Which of 9 crystals of four elements reaches a mean nearest-neighbour distance of 1.52 Å within 0.03 Å? I address this with MACE-MPA-0 calculations in MACE, one candidate after another. Each candidate's mean atomic mass is known in advance, as listed in the following table.

\begin{tabular}{lrr}
\hline
candidate & structure & mean atomic mass (u) \\
\hline
SrSn2PbO6 & Amm2 & 63 \\
Li2ScTaIr4 & R-3m & 126 \\
Sr2LaTaP4 & C2/m & 77 \\
ZrHf2C2N & P3m1 & 81 \\
Al5GaAs3N3 & P3m1 & 39 \\
Cu2HgGeS4 & P1 & 66 \\
Al4BiAs3O12 & R3m & 37 \\
Cd2SiH2O5 & Imm2 & 33 \\
RbHf2AlO6 & P4/mmm & 57 \\
\hline
\end{tabular}

Since earlier results for crystals of four elements mostly pair a higher mean atomic mass with a larger mean nearest-neighbour distance, I use the mean atomic mass to pick which candidate to try.

1. I begin with Al4BiAs3O12 and find a mean nearest-neighbour distance of 1.85 Å.
2. With the result above the target, I move to Cd2SiH2O5, whose mean atomic mass of 33 u is lower. The calculation gives 1.52 Å.

Cd2SiH2O5 reaches the target with 1.52 Å, after two runs in total.